The aim is to identify, from 11 crystals of space group P-3m1, a crystal whose density equals 9.6 g/cm³ with a tolerance of 0.2 g/cm³. Candidates are calculated one after another with PW91 in VASP. The candidates and their known values of the mean atomic mass are given in the following table.

```
candidate   mean atomic mass (u)
AlCo2Si2                   40.20
Ba3ZrSn2O9                 58.98
CuAuSn2                   124.48
Ba3ZrHf2O9                 66.95
Ti3Al2W3C4                 66.43
SiSn5                     103.61
Ba3SrNb2O9                 55.29
Cu2AuSn3                  113.37
Ba3SrTa2O9                 67.03
Al3Ni2                     39.67
SiGe5                      65.21
```

Among crystals of space group P-3m1, previous calculations show that a higher mean atomic mass generally accompanies a higher density. The selection is informed by this correlation. We begin with Cu2AuSn3, for which the density is 9.0 g/cm³. With the value too low, a higher mean atomic mass is sought, and CuAuSn2 (124.48 u) is selected. It returns 9.6 g/cm³. Agreement with 9.6 g/cm³ is achieved within the tolerance, identifying this crystal as the one sought.